### Finding a crystal with a given ionisation energy among films that contain zinc

Which of 12 films that contain zinc comes to an ionisation energy of 4.88 eV, within 0.09 eV, is found by calculating the candidates one after another with PBE+D3(BJ) in VASP. Before these calculations, each structure was relaxed with another method, PBE. The table below gives the band gap for each candidate, taken from earlier calculations.

```
candidate         crystal structure                    film  band gap (eV)
ZnGeP2(110)                   I-42d                   3.9 Å           1.32
ZnHg2SeS2(11-20)               P3m1                  10.4 Å           0.78
ZnHgSeS(11-20)                 P3m1                   8.3 Å           1.34
ZnO(10-10)                 wurtzite                   5.7 Å           1.30
ZnSe2(110)                     Pa-3                   9.0 Å           0.86
ZnHgTeSe(11-20)                 R3m                   8.8 Å           1.05
Sr2ZnCdP2F2(100)                  –  8 Å, Cd at the surface           0.47
MgZnO2(11-20)                  R-3m                   6.1 Å           1.02
ZnAlInO4(11-20)                 R3m                   8.2 Å           1.64
SrZnPF(100)                       –  8 Å, Zn at the surface           1.30
CdZnS2(11-20)                   R3m                   8.0 Å           1.97
Zn5Se3S2(100)                 I-4m2                   8.0 Å           1.97
```

Among films that contain zinc, a larger band gap has mostly gone together with a higher ionisation energy in earlier results, and the search makes use of this.

The calculation for Sr2ZnCdP2F2(100), the first candidate, gives 3.51 eV.

To bring the value up toward the target, we take ZnO(10-10), with a larger band gap of 1.30 eV. Its result is 5.84 eV.

Following a straight line through the latest pair of results gives a band gap of about 0.96 eV. At 1.02 eV, MgZnO2(11-20) is the closest candidate left, and it gives 4.91 eV.

With this, the target of 4.88 eV is met within the tolerance, and the search among the crystals is over.